### The formation energy of crystals of space group C2/m and the search for a target value

We searched 13 crystals of space group C2/m for one with a formation energy of -0.434 eV/atom, within 0.080 eV/atom. Each candidate was calculated in turn with PET-MAD-S 1.6+D3(BJ) in UPET 0.3.1. Earlier calculations provide the volume per atom for all candidates. The table lists them.

| candidate | volume per atom (Å³) |
|---|---|
| Bi4Te2Se3S | 30.2 |
| Sb4Te3Se3 | 30.4 |
| Bi2Sb2Te5S | 32.5 |
| Sc4AlN5 | 10.6 |
| As2Se3 | 24.3 |
| NbS2Cl2 | 21.5 |
| HfPtS4 | 20.6 |
| LiBiCl4 | 25.5 |
| Sc2Al2GaN5 | 9.6 |
| YScN2 | 12.9 |
| Zr4HfSn3S16 | 22.9 |
| Hf2TiS6 | 21.3 |
| Ga2Se5 | 24.8 |

We guided the choice by a trend seen in earlier results for crystals of space group C2/m. Those with a larger volume per atom mostly show a higher formation energy.

For Zr4HfSn3S16, the first candidate, the formation energy is -1.380 eV/atom.

To raise the result, we chose Bi2Sb2Te5S, whose volume per atom is larger (32.5 Å³). This gives -0.242 eV/atom.

A straight line through the last two results points to a volume per atom near 30.9 Å³. The nearest candidate left is Sb4Te3Se3 (30.4 Å³), and it gives -0.202 eV/atom.

The result for Sb4Te3Se3 runs against the expected trend. So the volume per atom does not fully determine the outcome. To lower the result, we chose Bi4Te2Se3S, whose volume per atom is smaller (30.2 Å³). This gives -0.418 eV/atom.

This is the crystal that was sought.